## Finding the share of Te replaced by Se that gives Li2AlGaTe4 (Pc) the wanted Young's modulus

At which share of Te replaced by Se does the Young's modulus of Li2AlGaTe4 (Pc) come to 47.55 GPa, within 0.50 GPa? Calculations with PET-OMat-S in UPET answer this. For this exercise, the available settings are limited to 37.5, 50, 75 and 100 %.

At 75 %, the first run gives 43.90 GPa.

At this point the result is too low, but one run cannot show the direction. A second run at 100 % yields 47.83 GPa.

The target of 47.55 GPa is now met within the tolerance, and the search is complete.